### Screening crystals that contain calcium for a target maximum lasting d-shell moment

We search 12 crystals that contain calcium for a maximum lasting d-shell moment of 2.286 μB, within 0.020 μB. One candidate is calculated at a time, with PBEsol+DMFT in w2dynamics. The structures used here come from an earlier relaxation with HSE06. The calculations assume a paramagnet at 600 K. Earlier calculations give the maximum instantaneous d-shell moment of every candidate. The values are listed below.

| candidate | structure | max. instantaneous moment of a d shell (μB) |
|---|---|---|
| Ca2RuBiO6 | Fm-3m | 2.80 |
| Ca2ScRuO6 | Fm-3m | 2.61 |
| Ca2ScRuO6 | C2/m | 2.67 |
| Ca2YRuO6 | C2/m | 2.70 |
| BaCaGaRuO6 | F-43m | 2.63 |
| Ca2AlRuO6 | Fm-3m | 2.57 |
| BaCaRuBO6 | F-43m | 2.56 |
| BaCaInRuO6 | F-43m | 2.67 |
| CaNiO2 | Cmcm | 1.87 |
| Ca2LuRuO6 | C2/m | 2.69 |
| CaNbNO2 | P4mm | 1.45 |
| BaCaAlRuO6 | F-43m | 2.60 |

For crystals that contain calcium, earlier results link the two properties. Those with a larger maximum instantaneous d-shell moment mostly have a larger maximum lasting d-shell moment. The next candidate is chosen on this basis.

The search begins with Ca2AlRuO6, which gives 2.238 μB. This falls short. The next candidate, BaCaAlRuO6, has a larger maximum instantaneous d-shell moment of 2.60 μB. Its result is 2.273 μB. This crystal meets the target of 2.286 μB. The search ends here.